Calculations with PBE, run in VASP 6.6.1, can tell us at which strain along [100] under uniaxial stress the minimum direct gap of Li2Al2SiGe3O12 (P1) comes to 3.772 eV, within a tolerance of 0.005 eV. The calculations can only be carried out at a fixed set of settings, namely -1.6, -0.8, 0, +0.8 and +1.6 %.

Starting at 0 %, the calculation returns 3.731 eV.
Since the result lies below the target and one run says nothing about the trend, a second run follows at +0.8 %. The result is 3.696 eV.
A linear estimate from the last two runs puts the target near -0.94 %. The nearest setting we can use is -0.8 %, and it yields 3.761 eV.
That was a move in the right direction, though it fell short. Going further, to -1.6 %, gives 3.788 eV.
The target of 3.772 eV falls in the gap between two neighbouring settings, -1.6 % and -0.8 %. Both results stay outside the tolerance, so no setting qualifies. The best available is -0.8 %, giving 3.761 eV, while a straight-line estimate between the two points to about -1.13 %.